Below, the biaxial strain in the (0001) plane is varied for MoTe2 (P6_3/mmc) until its in-plane stress lies within 0.200 GPa of 1.178 GPa. The calculations were done in VASP 6.6.1 with rev-vdW-DF2. Results can be looked up for the settings -1.5, -0.75, +0.75 and +1.5 %, but not for any intermediate setting.

The first run, at -0.75 %, gives -1.155 GPa. Given that the value is too low and that more stretching needs more tensile stress, the appropriate next setting is +1.5 %. It yields 2.147 GPa.

A straight line through the last two runs reaches the target at about +0.84 %. The nearest setting available is +0.75 %, which gives 1.103 GPa. The result lies within the tolerance, and no further runs are needed.

Here are all the runs from this section, in the order they were made.

| strain (%) | in-plane stress (GPa) |
|---|---|
| -0.75 | -1.155 |
| 1.5 | 2.147 |
| 0.75 | 1.103 |